**A target density and where to find it among crystals that contain zirconium**

The task is to find, among 12 crystals that contain zirconium, one with a density of 5.888 g/cm³ (within 0.100 g/cm³). Candidates are calculated one by one using r2SCAN in the unnamed plane-wave code.

The candidates and their known mean atomic mass are as follows.

```
candidate,structure,mean atomic mass (u)
Zr3Si,Cu3Au type,75
ZrP3,I4/mmm,46
Zr3Si2,P4/mbm,66
ZrGe,Pnma,82
ZrSeS,P3m1,67
ZrSi2,rutile,49
BaZrO3,Pmm2,55
Zr3O,P6_322,72
ZrO2,fluorite,41
ZrVOs3,cubic perovskite,143
Zr3Si,P6_3/mmc,75
Zr2O,P4_2/nmc,66
```

In earlier results for crystals that contain zirconium, the density was mostly higher where the mean atomic mass was higher. This helps decide which candidate to try. We start with ZrSi2 and get 3.436 g/cm³. The value falls short, so we pick Zr3Si (Cu3Au type), with a higher mean atomic mass of 75 u. Its result is 6.280 g/cm³. By a linear estimate, the target needs a mean atomic mass of about 71 u. Among the remaining crystals, Zr3O is closest at 72 u. Its result is 6.688 g/cm³. Zr3O went the wrong way, which shows that the mean atomic mass alone does not settle it. Since the result is too high, we turn to Zr3Si2, which has a lower mean atomic mass (66 u). It gives 5.849 g/cm³. This crystal meets the target, and we stop.